Which of 11 crystals of space group P-4m2 has a density of 5.00 g/cm³, within 0.20 g/cm³? The density is calculated with HSE06 in the unnamed plane-wave code, one candidate at a time. The mean atomic mass of each candidate is already known:

```
candidate   mean atomic mass (u)
CuInS2                        61
Ga2SbP                        73
In2Au2SnSb                   144
HgPbSe2                      141
In2Ni2SnSb                    98
Al3CuP2S2                     34
In2Ag2SnSb                   114
NiCuO2                        39
Al3CuP2Te2                    58
In2Cu2SnSb                   100
Zn2SeO                        56
```

Among crystals of space group P-4m2, a higher mean atomic mass has mostly gone with a higher density in earlier results, and the search uses this as a guide.

1. First comes In2Ag2SnSb. Its density is 7.51 g/cm³.
2. The value is too high. With a lower mean atomic mass of 61 u, CuInS2 is next and gives 4.68 g/cm³.
3. By a linear estimate, the target lies at a mean atomic mass of about 67 u. The next candidate is Ga2SbP, nearest at 73 u, with a result of 4.97 g/cm³.

This crystal meets the target of 5.00 g/cm³ within the tolerance and is the one that was looked for.